Which biaxial strain in the (110) plane gives InP (zinc blende) a density of 4.848 g/cm³, to a tolerance of 0.010 g/cm³? Runs with Vashishta in LAMMPS 22 Jul 2025 settle the question. Only the settings -2, -1, 0, +1 and +2 % may be used for the runs.

A first run at 0 % gives 4.792 g/cm³. The search has so far produced a value that is too low. Because stretching a crystal usually lowers its density, it proceeds to -1 %, where the result is 4.846 g/cm³. The result meets the target within the tolerance, and the search stops here, after two runs.